Here 8 films that contain tin are searched for a surface energy of 0.4 J/m², within 0.1 J/m², with one candidate at a time calculated by PBEsol in the unnamed plane-wave code.

For each candidate, earlier calculations give the mean nearest-neighbour distance shown in the table.

\begin{tabular}{lrrr}
\hline
candidate & crystal structure & film & mean nearest-neighbour distance (Å) \\
\hline
Nb8Sn(100) & I4/mmm & 9.8 Å & 2.719 \\
SrSnO3(001) & Pnma & 11.4 Å & 2.118 \\
SnPb4TeSe4(010) & R3m & 8.7 Å & 2.849 \\
CdSn3Se4(10-10) & R-3m & 6.0 Å & 2.678 \\
Au5Sn(10-10) & R32 & 7.4 Å & 2.743 \\
SnO2(101) & rutile & 8.0 Å & 2.031 \\
NiCuAgSn(010) & P2\_1/m & 4.3 Å & 2.548 \\
Ni3Sn(10-10) & P6\_3/mmc & 9.1 Å & 2.476 \\
\hline
\end{tabular}

Earlier results for films that contain tin show that those with a larger mean nearest-neighbour distance mostly have a lower surface energy, which guides the choice among these candidates.

1. The first candidate is Ni3Sn(10-10), and its surface energy comes out as 1.6 J/m².
2. Too high a result calls for a larger mean nearest-neighbour distance, and SnPb4TeSe4(010), with 2.849 Å, gives 0.3 J/m².

The crystal thus meets the target within the tolerance, and the search ended.